The minimum direct gap of crystals that contain arsenic and a search for a target value

We search 8 crystals that contain arsenic for one with a minimum direct gap of 2.75 eV. A deviation of up to 0.10 eV is accepted. Each candidate is calculated in turn with PBE in Quantum ESPRESSO. The table below lists the mean atomic mass of each candidate. These values are already known.

```
candidate    structure  mean atomic mass (u)
CdPb2As2        Cmc2_1                   135
Al3InSb2As2       Amm2                    74
Al2In3As3P2        R3m                    69
Al5In2As5P2        R3m                    57
Ga4As3P           Amm2                    67
Al2GaSbAs2       I-4m2                    66
KAs2HO6         P2_1/c                    29
AsH4F           P6_3mc                    16
```

Earlier results for crystals that contain arsenic show a pattern. Those with a higher mean atomic mass mostly have a smaller minimum direct gap. This guides our choice among them. The search begins with AsH4F, which gives 4.93 eV. The value is too high. We therefore choose a crystal with a higher mean atomic mass. That crystal is Al2GaSbAs2, with 66 u. It gives 0.76 eV. A linear estimate from the last two results points to a mean atomic mass of about 42 u. The closest remaining candidate is KAs2HO6, with 29 u. Its result is 2.76 eV. This value is close enough to 2.75 eV. The search is complete after three runs.